The question to be answered is which of 8 crystals of two elements has a volume per atom of 28.37 Å³, within 0.60 Å³. The volume per atom is calculated for one candidate at a time with PBE in VASP. Values of mean atomic mass, already available for all candidates, are listed here.

| candidate | structure | mean atomic mass (u) |
|---|---|---|
| Na2Se3 | P-3m1 | 56.6 |
| Si5As3 | Cm | 45.6 |
| KNb3 | Cu3Au type | 79.5 |
| SiB5 | I4/mmm | 13.7 |
| Ba2O | Pn-3m | 96.9 |
| Be3Br | Cm | 26.7 |
| W2I | Immm | 164.9 |
| MgB | P2_13 | 17.6 |

Among crystals of two elements, a higher mean atomic mass has mostly been found to go with a larger volume per atom. The choice of candidates is guided accordingly. A first calculation is made for Ba2O, giving 38.97 Å³. The value lies above the target. A candidate with a lower mean atomic mass is therefore needed, and Si5As3, with 45.6 u, is calculated, giving 22.31 Å³. From a linear estimate based on the last two results, the target should be met at a mean atomic mass near 64.3 u. The closest candidate left is Na2Se3, with 56.6 u, for which 28.45 Å³ is obtained. Since the target of 28.37 Å³ is met within the tolerance, this crystal is taken as the answer.